For MgHgS2 (P-4m2), the question is which pressure brings the volume per atom to 23.642 Å³ within 0.070 Å³. Calculations with r2SCAN in VASP were used to find out. It should be said that runs could only be carried out at 0, 1, 2 and 4 GPa, and no intermediate settings were considered.

At 1 GPa, the first calculation gives 23.859 Å³.

It is known that pressure lowers the volume per atom. As the result up to this point was too high, this pointed towards 4 GPa, which gave 22.847 Å³.

The last two runs, joined by a straight line, point to about 1.6 GPa. At 2 GPa, the closest setting to that, the value is 23.497 Å³.

Although 23.642 Å³ falls between the results for the adjacent settings 1 GPa and 2 GPa, neither result is within the tolerance, so no suitable setting was found. The best available is 2 GPa, which gives 23.497 Å³. A linear estimate between the two places the target at about 1.6 GPa.